I tried to determine the biaxial strain in the (001) plane at which SrNbO3 (cubic perovskite) reaches a density of 5.677 g/cm³, allowing a deviation of 0.010 g/cm³. All runs were done with PBEsol in Quantum ESPRESSO. The settings available to me were -1, 0, +1 and +2 %, and no others.

I began with a run at 0 %, which gave 5.845 g/cm³. Because stretching a crystal usually lowers its density, and my value was too high, I tried +1 % next and obtained 5.763 g/cm³. Using the last two runs for a linear estimate, I expected the target at roughly +2.0 %. At +2 %, the closest setting I had, the result was 5.680 g/cm³. Since this lies within the tolerance, I took it as the final result and stopped.